# Screening crystals of space group P4/nmm for a given mean nearest-neighbour distance

We search 10 crystals of space group P4/nmm for a mean nearest-neighbour distance of 1.952 Å, within 0.040 Å, calculating one candidate at a time with PET-OMat-S in UPET. Each candidate's mean atomic mass is already available, as listed here.

```
candidate,mean atomic mass (u)
LaMgBN,47.01
TaNb,136.93
ZrBrCl,68.86
LaCoAsO,72.19
LiScC2,18.98
Sn2TeSe,111.00
TiBrCl,54.41
HfBrCl,97.95
CoRh,80.92
HfInN2,80.33
```

Earlier results for crystals of space group P4/nmm show that those with a higher mean atomic mass mostly have a larger mean nearest-neighbour distance. This guides the choice among the candidates.

1. The calculation for Sn2TeSe, the first candidate, gives 3.020 Å.
2. The result is above the target. We turn to LiScC2, whose mean atomic mass is lower at 18.98 u, and obtain 1.766 Å.
3. The result is below the target. We turn to LaMgBN, whose mean atomic mass is higher at 47.01 u, and obtain 1.963 Å.

This result lies within the tolerance, which identifies the crystal being searched for.